Which share of Cu replaced by Zn gives SrCu5 (P6/mmm) the lattice parameter a we want?

Using r2SCAN in the unnamed code, I look for the share of Cu replaced by Zn at which the lattice parameter a of SrCu5 (P6/mmm) equals 5.4427 Å, within 0.0100 Å. I can only run the calculations at 0, 40, 60, 80 and 100 %, so the answer must be picked from these settings.

I begin with 0 %, which yields 5.2357 Å. Too low on the first run, at a setting that cannot be pushed further: so the remaining candidates all lie on one side. The next run uses 60 % and gives 5.4228 Å.

I moved in the right direction but fell short, so the next run is at 80 %, further on. It gives 5.4468 Å. This meets the target of 5.4427 Å within the tolerance, and the search stops. An interpolation between the runs gives about 76.6 % for exactly 5.4427 Å.